**Exercise: tuning the in-plane stress of ZnCu (CsCl type) through the biaxial strain in the (111) plane**

Exercise: find the biaxial strain in the (111) plane for which the in-plane stress of ZnCu (CsCl type) equals 4.5 GPa to within 0.5 GPa. We use MACE-MPA-0, as implemented in MACE. Only the settings -2, -1, +1 and +2 % are available for the calculations.

Step 1: run at -2 %. The value is -5.5 GPa.

The value so far is too low. We know that more stretching needs more tensile stress. This tells us which side to search. The next setting is -1 %, and it gives -2.6 GPa.

The linear estimate is +1.4 %. Of the available settings, +1 % is nearest. It yields 2.4 GPa.

A linear estimate from the last two runs gives about +1.8 %. The nearest setting we can use is +2 %. There the value is 4.6 GPa.

That is close enough to 4.5 GPa. No further run is needed.